Target maximum zone-centre phonon frequency without LO shift: a search among crystals that contain phosphorus

This workflow searches 12 crystals that contain phosphorus for a maximum zone-centre phonon frequency without LO shift of 305.3 cm⁻¹, accepting results within 5.0 cm⁻¹. Each candidate is calculated in turn with PET-OMat-S in UPET. For all candidates, the mean atomic mass is available in advance:

| candidate | mean atomic mass (u) |
|---|---|
| Ba2Pd4Si3P (P4mm) | 81.6 |
| Al4As3P (I-42m) | 45.5 |
| In8SbP7 (Cm) | 78.6 |
| Ni3Pt3P2 (P-4m2) | 102.9 |
| In4SbP2N (Pmm2) | 82.1 |
| Mn3Ru3AsP2 (P-6) | 67.2 |
| Ni2AsP (Amm2) | 55.8 |
| Al5BiP4 (I-4) | 46.8 |
| In4SbAs2P (Pmm2) | 95.2 |
| Al8As5P3 (Amm2) | 42.7 |
| FeAgP (P-62m) | 64.9 |
| RuPbP2 (R3m) | 92.6 |

The search draws on a trend seen in earlier results for crystals that contain phosphorus, where a higher mean atomic mass mostly comes with a lower maximum zone-centre phonon frequency without LO shift. The first candidate is Ni2AsP, with a calculated maximum zone-centre phonon frequency without LO shift of 337.9 cm⁻¹. Since the value is too high, FeAgP is tried next because of its higher mean atomic mass of 64.9 u. Its result is 305.8 cm⁻¹. That matches the target within the tolerance, and the search stops.